At which pressure does the minimum direct gap of CsInO2 (P6_3/mmc) reach 2.2 eV, within 0.1 eV? We answer this with calculations using PBE in SIESTA. Settings in between cannot be run. The allowed settings are 0, 4, 8 and 16 GPa.

The first run is at 4 GPa. It gives 2.0 eV. This value is too low. One run does not show which way to go. So we make a second run at 16 GPa. It gives 2.5 eV. The last two runs give a linear estimate of about 8.8 GPa. The nearest available setting is 8 GPa. There we get 2.2 eV. The result agrees with 2.2 eV within the tolerance. The search ends after three runs.

The following table summarizes each run from the steps above. Rows appear in the order of the calculations.

```
pressure (GPa)	minimum direct gap (eV)
4	2.0
16	2.5
8	2.2
```